**Search over strain along [001] under uniaxial stress for a set phonon-limited hole mobility at 300 K along the stress of PbTiO3 (P4mm)**

Goal for PbTiO3 (P4mm): find the strain along [001] under uniaxial stress that gives a phonon-limited hole mobility at 300 K along the stress of 39 cm²/(V s), to within 1 cm²/(V s). Runs are done in Quantum ESPRESSO at the PBEsol level. For the mobility, the bands were fitted to HSE06 in VASP, and the electron–phonon couplings come from a GGA in Quantum ESPRESSO. Runs can be done only at -4.5, -3, -1.5 and 0 %.

The first setting tried is 0 %, which gives 36 cm²/(V s). First run used the outermost setting, and the value was too low. That leaves settings on one side only. Next: -3 %, which gives 44 cm²/(V s). Straight-line estimate: -1.1 %. The run at -1.5 %, nearest to it, yields 39 cm²/(V s). Close enough to 39 cm²/(V s). Stopped after three runs.